Among 12 films that contain nickel, a crystal with a net spin moment per atom of 2.25 μB is sought, with a tolerance of 0.06 μB. Each candidate is calculated in turn, using vdW-DF-C09 in SIESTA 5.4.2. Each crystal structure had first been relaxed using PBEsol. The table below lists the density of states near the Fermi level for each candidate. The values come from earlier calculations.

| candidate | crystal structure | film | DOS within 0.2 eV of the Fermi level (states/eV per atom) |
|---|---|---|---|
| NiPd(100) | – | 13 Å, Pd at the surface | 1.62 |
| FeNi3(111) | Cu3Au type | 8.1 Å | 0.83 |
| NiPt(110) | P4/mmm | 7.6 Å | 1.65 |
| MnGaNi2(100) | I4/mmm | 7.5 Å | 0.75 |
| NiCu(100) | C2/m | 4.0 Å | 1.15 |
| Mn2NiPd(110) | P4/mmm | 6.1 Å | 0.63 |
| Al5Fe2Ni7(110) | – | 14 Å, Fe at the surface | 0.65 |
| Ni3CuPd2(100) | – | 13 Å, Cu at the surface | 1.47 |
| Ni3Pd2Pt(100) | – | 13 Å, Pt at the surface | 1.71 |
| NiAu(001) | C2/m | 12.9 Å | 1.28 |
| FeNi(001) | C2/m | 4.3 Å | 1.04 |
| Mn3Ni3Sn2(0001) | – | 8 Å, Ni at the surface | 0.88 |

The choice of candidates rests on earlier results for films that contain nickel. In these, the net spin moment per atom is mostly smaller where the density of states near the Fermi level is higher.

Beginning with Ni3CuPd2(100), the calculated net spin moment per atom is 0.43 μB. Being below the target, this calls for a candidate with a lower density of states near the Fermi level. Mn2NiPd(110), at 0.63 states/eV per atom, gives 2.21 μB. With this result, the target of 2.25 μB is met within the tolerance. The crystal sought has thus been found.